### Screening crystals of three elements for a target effective hole mass

Target: an effective hole mass of 2.900 mₑ, within 0.100 mₑ, among 16 crystals of three elements. Candidates are run one by one with revTPSS in VASP 6.6.1. All crystal structures had first been relaxed with r2SCAN.

Candidates and their minimum direct gap, known from earlier calculations:

\begin{tabular}{lrr}
\hline
candidate & structure & minimum direct gap (eV) \\
\hline
Zr3Si3N8 & R3 & 2.5 \\
ZrSiC2 & P3m1 & 0.3 \\
HfSiC2 & P3m1 & 0.8 \\
ScTaO4 & I4\_1/a & 4.2 \\
YNbO4 & I-4m2 & 2.3 \\
Si3As3N & P6\_3/m & 1.3 \\
Mg4As2Se & P-6m2 & 0.9 \\
Na3BN2 & P2\_1/c & 2.0 \\
HfTi3O8 & C2/m & 2.1 \\
AgNbO3 & R-3 & 2.3 \\
Na2Hf3Cl8 & R3m & 0.4 \\
Cd5Te4Se & R3m & 0.6 \\
Al3SbAs2 & I-4m2 & 1.3 \\
Sc2Hg3Sb4 & P-43m & 0.6 \\
ScNbO4 & I-4m2 & 2.3 \\
MgSnO2 & Pmmn & 1.8 \\
\hline
\end{tabular}

Guide for crystals of three elements, from earlier results: a larger minimum direct gap mostly comes with a larger effective hole mass. First: Mg4As2Se, with an effective hole mass of 0.512 mₑ. The result falls short, so the search moves to a larger minimum direct gap: YNbO4 (2.3 eV) yields 2.882 mₑ. That matches the target of 2.900 mₑ, so this is the crystal sought. The search ends after two runs.